Selecting a crystal from crystals that contain lead by its effective hole mass

The question in this part is which of 8 crystals that contain lead has an effective hole mass of 0.32 mₑ, within 0.06 mₑ, where the effective hole mass is calculated for one candidate at a time with r2SCAN+rVV10 in VASP 6.6.1. These calculations start from crystal structures which had been relaxed with PBE beforehand. Earlier calculations provide the band gap of all the candidates, and these values are collected in the following table.

```
candidate,structure,band gap (eV)
CdPb3Te3S,Pmm2,0.570
ZnPbS2,R-3m,0.438
ZrTiPb2O6,P4mm,2.155
CdPbTe2,P3m1,1.008
CdPbSe2,P3m1,1.176
Sc2ZrPbO6,Pmn2_1,3.455
ZrHfSn2Pb4O12,Amm2,2.722
CeIn2PbO6,R32,0.737
```

The choice of candidates was guided by earlier results for crystals that contain lead, which show that those with a larger band gap mostly have a larger effective hole mass as well.

I started with ZrHfSn2Pb4O12, and its effective hole mass comes out as 0.70 mₑ.

The result is too high, which points to a smaller band gap. The next candidate is therefore CdPbSe2, with a band gap of 1.176 eV, and it gives 0.64 mₑ.

The value is above the target, so the search moves to a candidate with a smaller band gap. This is CeIn2PbO6, whose band gap is 0.737 eV, and it gives 2.20 mₑ.

Against the rule of thumb, CeIn2PbO6 moved the result further from the target, which shows that the band gap alone does not decide the outcome, and the search goes on. Because the last result is too high, ZnPbS2 was taken next, as its band gap of 0.438 eV is smaller, and the calculation gives 0.33 mₑ.

As this falls within the allowed deviation from 0.32 mₑ, this crystal is the one that was sought, and the search stopped here.